### Picking one crystal from arsenic-doped crystals by its maximum gap near the Fermi level

Among 10 arsenic-doped crystals, one with a maximum gap near the Fermi level of 0.765 eV, within 0.040 eV, is sought. Each candidate gets its own PBEsol calculation in Quantum ESPRESSO.

Earlier calculations give the distance to the site's neighbours of every candidate:

```
candidate,crystal structure,defect,mean distance to neighbours (Å)
Li5GaTeN2,P4/mmm,"As-doped, cell of 36 atoms",2.776
TiC,zinc blende,"As-doped, cell of 32 atoms",2.443
Hf2SN2,P6_3/mmc,"As-doped, cell of 30 atoms",2.982
RbKSe3,P1,"As-doped, cell of 30 atoms",2.408
CdSe,wurtzite,"As-doped, cell of 36 atoms",2.574
Zn5CdS6,P3m1,"As-doped, cell of 36 atoms",2.431
ZnS,P6_3mc,"As-doped, cell of 48 atoms",2.381
Zr2SN2,C2/m,"As-doped, +2.4% biaxial strain in the (11-20) plane, cell of 35 atoms",3.211
BaCd2P2,P-3m1,"As-doped, cell of 30 atoms",2.732
Zn6Se5S,Cm,"As-doped, cell of 24 atoms",2.390
```

For arsenic-doped crystals, earlier calculations found a smaller maximum gap near the Fermi level mostly where the distance to the site's neighbours is larger. The next candidate is picked on that basis.

A first calculation for As-doped ZnS gives 1.620 eV. The value lies above the target. A larger distance to the site's neighbours is called for, and As-doped Hf2SN2, at 2.982 Å, gives 0.760 eV. This is the crystal sought, and the search ends.